We searched among 14 crystals that contain oxygen for one with a density of 3.96 g/cm³, within 0.20 g/cm³, calculating the density of one candidate at a time with SevenNet-0 in SevenNet.

The known mean atomic mass of each candidate is given below.

```
candidate  structure  mean atomic mass (u)
HfPbBi2O6       Pmm2                 89.96
Mg2V2O7         C2/m                 23.86
Sr2HfTiO6       P4mm                 49.76
Zn3CdO4         Imm2                 46.57
Y2Ge2O7         C2/m                 39.55
LaGaO3        I4/mcm                 51.33
Sr3VMnO8         R3m                 38.21
VAlO4        P-42_1m                 23.65
Pb2Sb2O7       Fd-3m                 69.99
ZrTiO4          Pmma                 33.85
Li2ZrO3         C2/c                 25.52
ScGa2InO6         P1                 39.52
ZrHf2TiO8       Pmm2                 52.01
YCrO4         I4_1/a                 34.15
```

The choice was guided by earlier results for crystals that contain oxygen: among them, a higher mean atomic mass mostly came with a higher density. The search started with YCrO4. Its density was 4.66 g/cm³. Being too high, the result led to the choice of Li2ZrO3, a crystal with a lower mean atomic mass of 25.52 u, which yielded 4.04 g/cm³. This crystal fell within the tolerance, so the search was complete after two runs.